**Finding the strain along [11-20] under uniaxial stress at which Al2GaInO6 (R3) reaches the wanted band gap**

For Al2GaInO6 (R3), the aim is to find the strain along [11-20] under uniaxial stress at which the band gap becomes 3.006 eV, within 0.006 eV. This was done with PBEsol, using Quantum ESPRESSO 7.5. Keep in mind that we can run it at -1.6, -0.8, 0, +0.8 and +1.6 %, and at no other setting.

At 0 %, the first calculation gave 3.051 eV. That is too high, and from one run alone it isn't clear which way to go, so the second run was at +0.8 %. It gave 3.009 eV. That meets the target within the tolerance, so there was no need to go further. In all, the search used two runs.